### Screening crystals that contain magnesium for a target electronic permittivity

The question addressed here is which of 13 crystals that contain magnesium has an electronic permittivity of 3.31, within 0.10. The electronic permittivity is calculated with PBE+D3(BJ) in Quantum ESPRESSO, one candidate at a time. Values of the band gap, known from earlier calculations, are tabulated below for all candidates.

```
candidate  structure  band gap (eV)
MgI2       CdI2 type          3.487
MgCd2Cl6       P-31m          3.763
MgS        rock salt          2.852
MgB2Cl8        P-3m1          3.482
MgO         P6_3/mmc          3.426
MgZnI4          P2/m          1.967
MgB2H8         P-3m1          4.729
MgBr2      CdI2 type          4.370
MgCl2          P-4m2          5.001
MgCl2           R-3m          5.564
Mg2CdCl6       P-31m          4.236
Mg2ZnCl6        C2/m          4.596
MgO        rock salt          4.793
```

For crystals that contain magnesium, earlier results indicate that the electronic permittivity is mostly lower where the band gap is larger. The choice of the next candidate follows this.

1. For MgCl2 (P-4m2), the first candidate, the calculated electronic permittivity is 2.58.
2. This is too low, so a crystal with a smaller band gap is taken next: Mg2CdCl6, whose band gap is 4.236 eV. It gives 3.10.
3. A straight line through the last two results puts the target at a band gap of about 3.927 eV. MgCd2Cl6 comes nearest among those left, at 3.763 eV. It gives 3.30.

This crystal is the one looked for, and no further candidates need to be examined.